**Choosing the biaxial strain in the (110) plane that gives SiO2 (I-42d) a wanted volume per atom**

This search concerns SiO2 (I-42d) and its volume per atom. The target is 14.5 Å³, with a tolerance of 0.1 Å³. The setting to vary is the biaxial strain in the (110) plane, and the runs use r2SCAN in GPAW. We can run calculations at the following settings only: -4.5, -3, -1.5 and 0 %.

The search starts at 0 %. The result is 14.9 Å³. The current value is too high. From physics, stretching a crystal usually gives it more volume. The search therefore moves to -1.5 %. This run gives 14.5 Å³. This is within the tolerance of the target. The search stops here.